# Tuning the volume per atom of SrTi2GeO6 (P4/mmm) by pressure

The search concerns SrTi2GeO6 (P4/mmm) and asks which pressure brings its volume per atom to 11.74 Å³, within 0.02 Å³. The answer is obtained from PET-OMat-S calculations in UPET. Calculations are available only at 0, 2, 4 and 6 GPa.

Starting at 0 GPa, the calculation gives 12.01 Å³. Pressure lowers the volume per atom, as is known. As the value so far is too high, the search continues with 4 GPa, which produces 11.75 Å³. This satisfies the tolerance. The search therefore ends, having required two runs in total.